Among 11 films with (010) faces, one was sought with an electron affinity of 4.125 eV, within 0.060 eV. The LDA calculations, run in SIESTA 5.4.2, took one candidate at a time. The calculations started from structures that had already been relaxed with PBEsol.

Earlier calculations had already given the band gap of each candidate, as listed below.

| candidate | crystal structure | film | band gap (eV) |
|---|---|---|---|
| AlGa4InAs6(010) | Cm | 6.1 Å | 0.251 |
| SiSn(010) | Amm2 | 8.4 Å, H-capped | 1.136 |
| ZrO2(010) | Pca2_1 | 15.2 Å | 3.300 |
| Ge2TeS(010) | Cm | 4.0 Å | 0.820 |
| TlBiCl4(010) | Cmmm | 5.1 Å | 2.246 |
| YTaO4(010) | P2/c | 10.8 Å | 4.007 |
| HfZn2SnO6(010) | P2_1/c | 8.0 Å | 2.012 |
| Ga2Se3(010) | Cc | 11.7 Å | 1.235 |
| PdPtTe4(010) | P2_1/c | 6.8 Å | 0.207 |
| Mg2SeS(010) | Pmmn | 16.0 Å | 1.786 |
| SiO2(010) | Cc | 4.4 Å | 5.526 |

Among films with (010) faces, a larger band gap had mostly gone together with a smaller electron affinity in earlier results. The search made use of this. The calculation for SiSn(010), the first candidate, gave 3.498 eV. That was too low, so the next candidate had a smaller band gap: PdPtTe4(010), with 0.207 eV. It gave 4.841 eV. According to a linear estimate, the target corresponded to a band gap of about 0.702 eV. The best match left was Ge2TeS(010), at 0.820 eV, giving 4.121 eV. That was close enough to 4.125 eV, so this crystal was the one the search had been looking for. It took three runs.